To find which of 16 crystals that contain strontium reaches a formation energy of -0.96 eV/atom to within 0.08 eV/atom, candidates were calculated in turn using BEEF-vdW as implemented in VASP.

The volume per atom of each candidate is known from earlier calculations and is listed in the following table.

```
candidate                  volume per atom (Å³)
Sr2SiO4 (I4/mmm)                         12.473
BaSrCu2Ge6 (Amm2)                        21.585
SrCo2O3 (Cmmm)                           13.551
BaSrZr2O6 (R3m)                          14.966
BaSrO4 (Cmmm)                            16.174
SrGeO3 (cubic perovskite)                11.562
SrCu2O3 (Cmmm)                           13.986
SrSiO3 (cubic perovskite)                10.138
Sr3InO (Pm-3m)                           29.173
SrMg2As2 (P-3m1)                         25.747
Sr2PbO4 (I4/mmm)                         17.071
Sr2SiGeO6 (P4/mmm)                       10.820
BaSrCu2S2F2 (P4mm)                       18.732
Sr2Sb2S3O2 (C2/m)                        22.815
SrBiAsO6 (P312)                          14.970
SrNi2O3 (Cmmm)                           13.544
```

For crystals that contain strontium, earlier calculations indicate that the formation energy is mostly higher where the volume per atom is larger. The search made use of this.

Starting with SrNi2O3, the calculation gives a formation energy of -1.47 eV/atom. Too low a value calls for a larger volume per atom, so Sr2PbO4, with 17.071 Å³, follows and gives -2.06 eV/atom. For Sr2PbO4, the value went in the opposite direction to that expected, so the volume per atom alone does not determine the outcome. As the value is below the target, SrMg2As2 is chosen next for its larger volume per atom of 25.747 Å³, and it gives -0.96 eV/atom. Its result meets the target of -0.96 eV/atom within the tolerance, which identifies it as the crystal sought.